Finding the thickness of a film with (110) faces that gives RbCl (CsCl type) the wanted band gap

For RbCl (CsCl type), the task is to tune the thickness of a film with (110) faces until the band gap is 5.13 eV to within 0.01 eV. The calculations were done with LAK in VASP 6.6.1. The atomic positions and cells were relaxed with PBEsol first, and the calculations here were run on those structures. Only 8.2, 11, 13.7 and 16.5 Å are available as settings for the runs, so intermediate values can't be checked directly.

At 13.7 Å, the first calculation comes out at 5.15 eV.

That's too high, and from one run there's no telling which way to go, so the second run is at 16.5 Å. It gives 5.17 eV.

Wrong direction. Going to the other side, at 11 Å, gives 5.13 eV.

Good enough, as it's inside the tolerance, and the search ends there.

For reference, this table lists every run from above in the order they were done.

| thickness (Å) | band gap (eV) |
|---|---|
| 13.7 | 5.15 |
| 16.5 | 5.17 |
| 11 | 5.13 |